Question: which of 16 crystals that contain lanthanum has a volume per atom of 23.2 Å³, within 0.5 Å³? We calculate the volume per atom one candidate at a time, using SevenNet-0 in SevenNet.

Known values of mean atomic mass for the candidates:

| candidate | structure | mean atomic mass (u) |
|---|---|---|
| LaInAg2Se2O2 | P4mm | 82.43 |
| LaAl2BiO6 | P4/mmm | 49.78 |
| La3Fe4Ir4B6 | Fmm2 | 86.70 |
| NaLaRu2O6 | I-42m | 46.00 |
| La2SnPbO6 | R-3 | 69.97 |
| LaIn4Bi3O12 | Pm | 70.86 |
| LaTaO4 | C2/m | 63.98 |
| LaTa3Pb3O12 | R3m | 78.70 |
| CaLa2Cu2O6 | I4/mmm | 49.18 |
| Ba2LaNbO6 | C2/m | 60.25 |
| La2LuAl3O9 | Cmmm | 45.18 |
| LaSnO | P4/nmm | 91.21 |
| LaCeCu2Sn2 | P-3m1 | 107.26 |
| La2TiRuO6 | P4/mmm | 52.28 |
| LaTaSiGeO8 | I-4m2 | 45.71 |
| LaF3 | P6_3/mmc | 48.98 |

For crystals that contain lanthanum, earlier results link mean atomic mass and volume per atom. A higher mean atomic mass usually means a larger volume per atom. The choice follows that link. For LaInAg2Se2O2, the first candidate, we get 19.5 Å³. This is too low. So we pick a crystal with a higher mean atomic mass: LaCeCu2Sn2, at 107.26 u. It gives 24.0 Å³. Too high. We move to a lower mean atomic mass and try LaSnO (91.21 u). The result is 23.5 Å³. This crystal matches the target within the tolerance. The search is done.